### Finding the strain along [0001] under uniaxial stress that gives MnGeO3 (R-3) a desired minimum direct gap

We ask at which strain along [0001] under uniaxial stress the minimum direct gap of MnGeO3 (R-3) reaches 0.964 eV, within 0.010 eV, and answer this with LDA calculations in GPAW 26.7.0. We used structures that had previously been relaxed with r2SCAN. Runs are available at -3.6, -2.4, -1.2 and 0 % and at no other settings.

Our first calculation was done at 0 %. It yields 1.031 eV. Because the first run was already at a limit of the range and came out too high, the remaining choices all fall on one side. -2.4 % was next in line and produced 0.936 eV. The linear estimate based on the last two runs is about -1.7 %. Running at -1.2 %, the nearest setting on offer, gives 0.987 eV. The target of 0.964 eV is bracketed by the results for -2.4 % and -1.2 %, adjacent settings, but both miss the tolerance. The best available choice is -1.2 %, giving 0.987 eV. Drawing a straight line between the two results, the target would be reached at about -1.7 %.